# Which strain along [010] under uniaxial stress brings GaInO3 (Cm) to the wanted uniaxial stress?

We calculate the uniaxial stress of GaInO3 (Cm) with PET-OMAD-S in UPET at several values of the strain along [010] under uniaxial stress, and stop when it reaches 3.1 GPa within 0.6 GPa. We restrict the search to -3, -1.5, +1.5 and +3 %, since the setup allows runs at these settings only.

Our first run uses -3 % and returns -6.9 GPa. The current value is too low, and more stretching needs more tensile stress. The next run therefore uses +1.5 % and returns 3.0 GPa. This lies within the tolerance, and the search closes after two runs.